Among 9 films with (110) faces that contain lithium, we look for one whose surface energy equals 0.55 J/m² to within 0.03 J/m². The surface energy is calculated with r2SCAN in the unnamed plane-wave code, one candidate after another.

From earlier calculations we already know the mean nearest-neighbour distance of each candidate, as listed in the following table.

```
candidate     crystal structure    film  mean nearest-neighbour distance (Å)
LiF(110)              rock salt  10.1 Å                                 1.93
Li2ClF(110)              P4/mmm  16.5 Å                                 2.10
Li2VO2F(110)               C2/m   7.9 Å                                 1.91
Li2PtSb(110)              F-43m   4.5 Å                                 2.59
Li2GaAu(110)              F-43m   6.5 Å                                 2.58
Li(110)                     fcc  10.7 Å                                 3.06
LiAg(110)             CsCl type   4.4 Å                                 2.77
LiGe2N3(110)             Cmc2_1   9.6 Å                                 1.83
LiNi2Sn(110)            Heusler   6.4 Å                                 2.45
```

For films with (110) faces that contain lithium, earlier results suggest that the mean nearest-neighbour distance and the surface energy tend to move in opposite directions: a larger mean nearest-neighbour distance mostly comes with a lower surface energy. This helps us choose among the candidates.

The first candidate is Li2VO2F(110), and the calculation gives a surface energy of 1.16 J/m². This is too high, so a crystal with a larger mean nearest-neighbour distance is chosen next: LiNi2Sn(110), with a mean nearest-neighbour distance of 2.45 Å. It gives 1.18 J/m². The result for LiNi2Sn(110) moved away from the target, against the rule of thumb, so the mean nearest-neighbour distance is evidently not all that counts. We nevertheless continue the search. As the last result is too high, we pick Li(110), whose mean nearest-neighbour distance of 3.06 Å is larger, and find 0.53 J/m². With 0.53 J/m², Li(110) meets the target of 0.55 J/m², after three runs in all.